## TaAlO4 (I4_1md): which biaxial strain in the (001) plane gave the density we were after

We used UPET with PET-OMat-S to work out which biaxial strain in the (001) plane gave TaAlO4 (I4_1md) a density of 7.12 g/cm³, allowing 0.02 g/cm³ either way. Only the settings -1.5, 0, +1.5 and +3 % are admissible for the calculations.

Our first try was at +1.5 %, which came out at 6.96 g/cm³. Since stretching a crystal usually lowers its density, and our value was too low, we went to −1.5 % next. It came out at 7.25 g/cm³. We drew a straight line through the last two points, which hit the target near −0.2 %. We ran at 0 %, the closest setting we had, and got 7.11 g/cm³. This result was close enough to the target of 7.12 g/cm³, and the search ended after three runs.

The runs we described are gathered here in the order in which we carried them out.

| strain (%) | density (g/cm³) |
|---|---|
| 1.5 | 6.96 |
| −1.5 | 7.25 |
| 0 | 7.11 |